The aim is to find, among 15 crystals that contain germanium, one with an elastic constant C13 of 37.34 GPa, within 6.00 GPa. Candidates are calculated one after the other with MACE-MPA-0 in MACE 0.3.16.

Each candidate has a volume per atom from earlier calculations. These are listed below.

| candidate | structure | volume per atom (Å³) |
|---|---|---|
| Si9Ge | I-4m2 | 20.68 |
| GeSnO4 | I-4m2 | 12.62 |
| TiTaGe2 | R-3m | 17.30 |
| PdIrGe | P6_3/mmc | 14.66 |
| ZrCoGe2 | P4/nmm | 16.22 |
| Zr2GeO6 | P-3m1 | 10.74 |
| VSiGe | P4mm | 13.67 |
| SrGeS3 | R32 | 24.15 |
| Pd6SiGe2 | P-6 | 15.20 |
| Pd4PtGe | P-6m2 | 15.58 |
| Ca2TiGeO6 | R3 | 12.23 |
| Ga4GeSb2Te | I-42m | 28.61 |
| PdWGe | P-62m | 14.98 |
| VGaGeC | P3m1 | 15.42 |
| GePb5C4 | R3m | 21.01 |

For crystals that contain germanium, earlier results link a larger volume per atom to a lower elastic constant C13 in most cases. Candidates are chosen with this in mind.

Run 1: Zr2GeO6, with an elastic constant C13 of 185.86 GPa.

Above target, so the next candidate is SrGeS3, with a larger volume per atom of 24.15 Å³. It gives 38.98 GPa.

The search ends with this crystal.